Using GPAW at the r2SCAN level, I search for the pressure that brings the volume per atom of CaZn2Sb2 (P-3m1) to 23.0 Å³, with a tolerance of 0.1 Å³. I could only run calculations at 0, 1.5, 3 and 6 GPa, so the answer is restricted to these settings.

A first calculation at 0 GPa results in 25.4 Å³.

At this point my result was too high. It is known that pressure lowers the volume per atom, so the next setting I chose was 1.5 GPa, and it yielded 24.7 Å³.

A linear estimate from the last two points gives about 5.1 GPa. I therefore run at 6 GPa, the nearest available setting, and get 23.1 Å³.

This matches the target of 23.0 Å³ within the tolerance, so I stopped the search after three runs.